## Control of the mean nearest-neighbour distance of AlInAs2 (P3m1) by biaxial strain in the (11-20) plane

We determine, with r2SCAN in VASP, the biaxial strain in the (11-20) plane at which AlInAs2 (P3m1) attains a mean nearest-neighbour distance of 2.4763 Å to within 0.0020 Å. The accessible settings are restricted to -3, -2, -1 and 0 %.

The first run, at 0 %, gives 2.5044 Å. The current value is too high, and stretching a crystal usually moves its atoms apart. The search therefore moves to -2 %, with 2.4756 Å. The result lies within tolerance, so the search stops after two runs.